I looked for the strain along [110] under uniaxial stress at which PbS (rock salt) has a band gap of 0.79 eV, allowing 0.01 eV either way, and used HSE06@PBE in GPAW for every run. Before these calculations, the crystal structures were relaxed with PBE. The available settings are 0, +1.5, +3 and +4.5 %. No runs are possible between or beyond these values.

My first run was at 0 %. It gave 0.88 eV. The first run, made at the limit of the available settings, produced a value that was too high. All remaining candidates therefore lay on one side of it, and of these I took +1.5 %, which gave 0.79 eV. Since this lies within the tolerance, no further runs were needed. The search took two runs in total.